The density of W3MoO12 (P4/mmm) should reach 6.232 g/cm³, within 0.008 g/cm³. The strain along [001] under uniaxial stress needed for this is found by SevenNet-l3i5 calculations in SevenNet. Calculations are available only at -3, -2, -1 and 0 %.

The run at 0 % comes first and gives 6.064 g/cm³. The current value is too low, and stretching a crystal usually lowers its density. The search therefore moves to -2 %, which yields 6.173 g/cm³.

Fitting a straight line to the last two runs puts the target near -3.1 %. At -3 %, the nearest available setting, the result is 6.228 g/cm³. This is within tolerance of the target, 6.232 g/cm³, and the search ends after three runs.

The table lists every run above in the order carried out.

```
strain (%)	density (g/cm³)
0	6.064
-2	6.173
-3	6.228
```